## Volume per atom of GeBi3SbTe7 (P3m1) as a function of biaxial strain in the (0001) plane

We search for the biaxial strain in the (0001) plane that brings the volume per atom of GeBi3SbTe7 (P3m1) to 33.391 Å³ ± 0.090 Å³, using rev-vdW-DF2 in VASP 6.6.1. No settings other than -3, -1.5, 0, +1.5 and +3 % can be run.

The search begins at +3 %, with a result of 33.779 Å³. The current value is too high. It is known that stretching a crystal usually gives it more volume. Accordingly, 0 % comes next and yields 32.905 Å³. A straight line through the last two results puts the target near +1.7 %. We run the nearest available setting, +1.5 %, and get 33.348 Å³. This is within the tolerance, so the search ends after three runs.

For reference, the full sequence of runs is tabulated below.

| strain (%) | volume per atom (Å³) |
|---|---|
| 3 | 33.779 |
| 0 | 32.905 |
| 1.5 | 33.348 |